Volume per atom of CuScO2 (P-6m2) as a function of pressure

At which pressure does the volume per atom of CuScO2 (P-6m2) reach 12.34 Å³, within 0.03 Å³? We answer this with PBE calculations in SIESTA. The accessible settings are restricted to 0, 2.5, 5 and 7.5 GPa.

Starting at 5 GPa gives 12.11 Å³.

The current value is too low, and pressure lowers the volume per atom. The search therefore moves to 2.5 GPa, with 12.32 Å³. This is within tolerance, and the search ends.